For Ge3N4 (P6_3/m), I look for the biaxial strain in the (0001) plane at which the density comes to 5.272 g/cm³, within 0.010 g/cm³, using PBEsol in GPAW. The available runs cover -3.6, -2.4, -1.2 and 0 %, with nothing in between.

My first run is at 0 %. It gives 5.176 g/cm³. At this point the result is too low, and stretching a crystal usually lowers its density. That points to -1.2 %, and the run there gives 5.269 g/cm³. That result is close enough to 5.272 g/cm³, and the search ends after two runs.